The strain along [001] under uniaxial stress at which As2H2C9S2Cl2 (P-1) has a minimum direct gap of 0.662 eV (tolerance 0.007 eV) is determined from a series of LDA calculations with CP2K 2026.2. The crystal structures were relaxed beforehand with r2SCAN+D3(BJ). Calculations are available only at -3, -1.5, 0, +1.5 and +3 %.

The first run, at +3 %, gives 0.789 eV. The value from the first run, taken at the outermost setting, was too high. This left one side of the range open, and +1.5 % was tried next, with the result 0.783 eV. Since the change was in the right sense but too small, 0 % is tried next, giving 0.751 eV. The straight line through the previous two results meets the target at roughly −4.2 %, so the next run is at −3 %, the closest setting available. It gives 0.657 eV. The deviation from the target 0.662 eV is within the tolerance, so the search stops here.

The table below gives every run in chronological order.

```
strain (%)  minimum direct gap (eV)
3                             0.789
1.5                           0.783
0                             0.751
−3                            0.657
```